Search for the biaxial strain in the (001) plane that brings the minimum direct gap of Cu2ZnSnS4 (I-4) to 1.39 eV, within 0.01 eV. The values are calculated with HSE06 in the unnamed plane-wave code. Runs can be made only at 0, +1.2, +2.4 and +3.6 %. Settings in between cannot be run.

The search begins at +3.6 %, with a result of 1.32 eV.

The first run used a setting at one end of the range. Its result was too low. Only settings on one side remain. The next run uses +2.4 % and gives 1.35 eV.

A straight line through the last two runs reaches the target at about +0.8 %. The nearest available setting is +1.2 %. It gives 1.39 eV.

The tolerance is met. The search stops here.